Biaxial strain in the (0001) plane as a route to a target volume per atom in NbN (NiAs type)

Calculations with r2SCAN in VASP are used to find at which biaxial strain in the (0001) plane the volume per atom of NbN (NiAs type) comes to 10.496 Å³, within 0.020 Å³. Runs could be performed at -1, -0.5, 0, +0.5 and +1 % and at no other settings.

At 0 %, the first run yields 10.654 Å³.

Here the value was too high, and stretching a crystal usually gives it more volume. The next setting chosen on that basis was -1 %, giving 10.494 Å³.

That result is within the tolerance, and no further runs were needed.

An interpolation between the runs puts exactly 10.496 Å³ at about -0.987 %.